Target ionisation energy of GeSn (zinc blende) and the corresponding thickness of a hydrogen-capped film with (110) faces

This memo sets out a search for the thickness of a hydrogen-capped film with (110) faces giving GeSn (zinc blende) an ionisation energy of 4.70 eV within 0.02 eV, using PBE calculations in CP2K 2026.2. For this study, calculations are possible at 4.4, 6.6, 8.8 and 11 Å and at no other setting.

At 8.8 Å the result is 4.56 eV. The result falls short of the target, but one run cannot show the trend. A second run at 4.4 Å gives 4.97 eV.

With the target bracketed by 4.4 Å and 8.8 Å, the next run was made at 6.6 Å: 4.69 eV. This is within tolerance of the target, so the search ends after three runs.

The runs described above are listed below in the order in which they were carried out.

```
thickness (Å)	ionisation energy (eV)
8.8	4.56
4.4	4.97
6.6	4.69
```